Which of the point defects in crystals that contain oxygen has the wanted maximum gap near the Fermi level

The aim is to find, among 8 point defects in crystals that contain oxygen, one with a maximum gap near the Fermi level of 0.840 eV, within 0.100 eV. Candidates are calculated one at a time with PBE in SIESTA 5.4.2.

For the candidates, earlier calculations provide the distance to the site's neighbours listed here.

\begin{tabular}{lrrr}
\hline
candidate & crystal structure & defect & mean distance to neighbours (Å) \\
\hline
Ba2HfPbO6 & P4/mmm & Sb-doped, cell of 40 atoms & 2.0694 \\
WO3 & P4/ncc & 25\% V & 1.8168 \\
Pt3PO4F3 & R3 & 25\% N & 1.8065 \\
CsReO4 & I4\_1/amd & W-doped, cell of 24 atoms & 1.8021 \\
ZrTiO4 & I-4m2 & Nb-doped, cell of 30 atoms & 2.0160 \\
SiO2 & C2 & 25\% Al & 1.7674 \\
CdSnO3 & C2/m & Ga-doped, cell of 30 atoms & 1.9277 \\
CdHClO & P6\_3mc & F-doped, cell of 32 atoms & 1.0740 \\
\hline
\end{tabular}

In earlier results for point defects in crystals that contain oxygen, crystals with a larger distance to the site's neighbours mostly show a smaller maximum gap near the Fermi level, and the candidates are chosen accordingly.

The first candidate is SiO2 with 25% Al, with a maximum gap near the Fermi level of 5.681 eV.

Since the result is too high, Sb-doped Ba2HfPbO6 is chosen for its larger distance to the site's neighbours (2.0694 Å). It gives 0.669 eV.

Using a straight line through the last two results, the target distance to the site's neighbours is about 2.0591 Å. Among the remaining candidates Nb-doped ZrTiO4 is closest, at 2.0160 Å, and yields 2.490 eV.

Across three runs, the search did not find the wanted crystal. Going by the results and the guiding rule, its distance to the site's neighbours ought to be between 2.0160 Å and 2.0694 Å. None of the untried candidates is in that range. The closest result came from Sb-doped Ba2HfPbO6, at 0.669 eV.